The minimum direct gap of films that contain phosphorus and the closest match to a target

Among 12 films that contain phosphorus, which one reaches a minimum direct gap of 0.76 eV within 0.06 eV? LDA calculations in CP2K 2026.2 test one candidate at a time.

From earlier calculations, the candidates have the following values of mean nearest-neighbour distance:

```
candidate	crystal structure	film	mean nearest-neighbour distance (Å)
In3SbAsP(100)	Imm2	8.6 Å	2.60
GaP(110)	zinc blende	11.5 Å	2.32
Zn7Al7P5S7N2(11-20)	–	13 Å, N at the surface	2.18
Si15P2N18(0001)	–	7 Å, P at the surface	1.70
AlIn2SbP2(010)	Imm2	8.6 Å	2.50
Ga3As2P(010)	Imm2	11.8 Å	2.36
GaInSbP(11-20)	P3m1	8.4 Å	2.47
AlIn2P3(010)	Cc	3.5 Å	2.38
Al3AsP2(100)	Pmn2_1	3.9 Å	2.29
AlGaSbP(11-20)	R3m	4.1 Å	2.36
Ga2SbP(11-20)	P3m1	6.1 Å	2.39
Ga2AsP(11-20)	P3m1	5.9 Å	2.34
```

Earlier results for films that contain phosphorus show that those with a larger mean nearest-neighbour distance mostly have a smaller minimum direct gap. This guides the choice among the candidates.

Starting with Ga3As2P(010), the result is 1.27 eV.

The result is too high. A crystal with a larger mean nearest-neighbour distance follows, In3SbAsP(100) at 2.60 Å, and gives 0.61 eV.

By a linear estimate, the target lies at a mean nearest-neighbour distance of about 2.55 Å. The next candidate is AlIn2SbP2(010), nearest at 2.50 Å, with a result of 0.69 eV.

A straight line through the last two results puts the target at a mean nearest-neighbour distance of about 2.41 Å. Of the crystals left, Ga2SbP(11-20) comes nearest (2.39 Å) and gives 0.78 eV.

The result lies within the tolerance, so this crystal is the one sought. The search took four runs.